Calculations with PBE in CP2K 2026.2 were used to find the biaxial strain in its plane that brought the mean nearest-neighbour distance of NbSe2 (single layer) to 2.6231 Å, within 0.0020 Å. We could run the calculations at 0, +1.2, +2.4 and +3.6 %, and at no other settings.

Started at +3.6 %. Result: 2.6537 Å. Since the value was too high and stretching a crystal usually moves its atoms apart, the setting was moved to +2.4 %. That run gave 2.6428 Å. A straight line through the last two runs reached the target at about +0.2 %. The nearest available setting was 0 %, which gave 2.6226 Å. This result was close enough to the target of 2.6231 Å, within the tolerance, and the search was finished.